For SnO (Pmn2_1), what pressure gives a band gap of 1.403 eV within 0.010 eV? Calculations with rVV10, done in Quantum ESPRESSO 7.5, will tell us. Only a fixed set of settings is available for the runs, namely 0, 1, 2 and 3 GPa.

At 1 GPa, the starting point, the calculation yields 1.307 eV. The result lies below the target, but from a single run the right direction is unknown. A run at 3 GPa gives 1.175 eV. Assuming the result changes linearly through the last two runs, the target lies at about −0.5 GPa. Using the nearest possible setting, 0 GPa, we obtain 1.397 eV. This result meets the target within the tolerance, so we stopped the search at this point.